Using PBEsol in SIESTA 5.4.2, we search for the biaxial strain in the (0001) plane at which the maximum atomic spin moment of FeSn (P6/mmm) lies within 0.01 μB of 2.02 μB. Before these calculations, the structures were relaxed with PBE, a different method. In this exercise the calculations can be carried out only at the settings -1.2, 0, +1.2 and +2.4 %, so the answer must be chosen from among these values.

Starting at 0 %, we find 2.09 μB. This is too high, and a single run does not tell us which way to go, so we make a second run at +2.4 %. It gives 2.21 μB. A straight line through the last two runs reaches the target at about -1.4 %. The nearest available setting is -1.2 %, and it gives 2.02 μB. That is close enough to 2.02 μB to meet the tolerance, and the search is therefore finished.